### Searching crystals that contain gallium for a chosen minimum direct gap

Among 12 crystals that contain gallium, we search for one with a minimum direct gap of 1.9 eV, within 0.1 eV, calculating each candidate in turn with LAK in VASP. The atomic positions and cell shapes are relaxed beforehand with PBEsol. The following table gives the known mean atomic mass of each candidate.

```
candidate   structure  mean atomic mass (u)
BaGaBCl2O3     P6_3/m                 42.09
Ga2In2SbP3       Amm2                 72.97
YGa5N6           P2/m                 43.46
GaIn3Cd2O8       R-3m                 54.79
AlGaBP3          P3m1                 33.41
GaIn7N8          P3m1                 61.59
Ga2InSb2P        Imm2                 88.13
Ga5CuSe8        P-42m                 74.57
Sc4GaN5          C2/m                 31.96
ScGaO3             Cm                 32.54
Y2AlGa2N5        R-3m                 41.43
Al5GaSb6           Pm                 77.93
```

Among crystals that contain gallium, a higher mean atomic mass mostly goes with a smaller minimum direct gap, according to earlier results. The search uses this to pick its next candidate. The search starts with Ga5CuSe8. Its minimum direct gap is 1.3 eV. Since the value lies below the target, we choose GaIn7N8 for its lower mean atomic mass, 61.59 u. Its result is 0.5 eV. The value for GaIn7N8 moves the wrong way. Other factors besides the mean atomic mass are at work, so we keep searching. To raise the value, we try BaGaBCl2O3, with a mean atomic mass of 42.09 u, which is lower. It returns 5.2 eV. Drawing a straight line through the latest two points, we expect the target at a mean atomic mass of about 55.78 u. GaIn3Cd2O8, with 54.79 u, is the nearest choice and returns 1.8 eV. That matches the target of 1.9 eV, and the search ends after four runs.